The question is which of 11 crystals of three elements has an elastic constant C44 of 90.3 GPa, within 6.0 GPa. I calculated the elastic constant C44 for one candidate at a time, with PET-OMAD-S in UPET.

From earlier calculations we have the volume per atom for each candidate:

```
candidate              volume per atom (Å³)
Sc2GaN3 (I4/mmm)                       10.7
TiInAu2 (Heusler)                      17.6
NbRhSi (half-Heusler)                  16.6
NaLiTe (P4/nmm)                        24.4
AlIn3Sb4 (I-42m)                       33.1
Ti2NbAl5 (P4/mmm)                      15.8
In3Te2S (P-3m1)                        26.6
HfMoN2 (P-3m1)                         10.7
HfWC2 (P4/mmm)                         11.1
TiTaNb2 (Heusler)                      17.2
Cd3TeSe2 (P-3m1)                       23.8
```

Among crystals of three elements, a larger volume per atom mostly goes with a lower elastic constant C44. That is what earlier results show. It guided my choice here. NaLiTe came first. Its elastic constant C44 is 14.8 GPa. This falls short. Ti2NbAl5 has a smaller volume per atom, 15.8 Å³, so I tried it next. It gives 89.1 GPa. This is the one. The search among the crystals stops here.